# Selecting from crystals of space group P-4m2 by heat capacity at 300 K

Find which of 15 crystals of space group P-4m2 has a heat capacity at 300 K within 0.30 J/(K·mol of atoms) of 23.35 J/(K·mol of atoms). Each candidate is calculated in turn, using PBEsol in Quantum ESPRESSO 7.5. Earlier calculations give the volume per atom of each candidate, listed below.

| candidate | volume per atom (Å³) |
|---|---|
| Al2AsP | 21.62 |
| GaInP2 | 22.61 |
| Zn2SO | 15.10 |
| MgZnS2 | 20.77 |
| MgZnTe2 | 30.54 |
| Si7Sn | 21.56 |
| InBAs2 | 20.08 |
| GeSiC2 | 11.08 |
| Mg2TeSe | 29.56 |
| Hf2SiGeS2 | 16.51 |
| SiSnC2 | 12.87 |
| CdHgS2 | 25.13 |
| Cu2IBr | 23.86 |
| AlInP2 | 22.75 |
| Cd2TeS | 29.31 |

Earlier results suggest that, for crystals of space group P-4m2, a larger volume per atom usually comes with a higher heat capacity at 300 K, so we choose accordingly. We begin with MgZnS2, which gives 22.25 J/(K·mol of atoms). The result is too low, so a crystal with a larger volume per atom comes next: AlInP2, with a volume per atom of 22.75 Å³. It gives 21.70 J/(K·mol of atoms). The result for AlInP2 moved away from the target, against the rule of thumb, so the volume per atom is not all that counts. The search continues. Since the value falls short of the target, we choose a larger volume per atom: CdHgS2 (25.13 Å³), which gives 23.34 J/(K·mol of atoms). This is the crystal we were looking for, so the search ends here.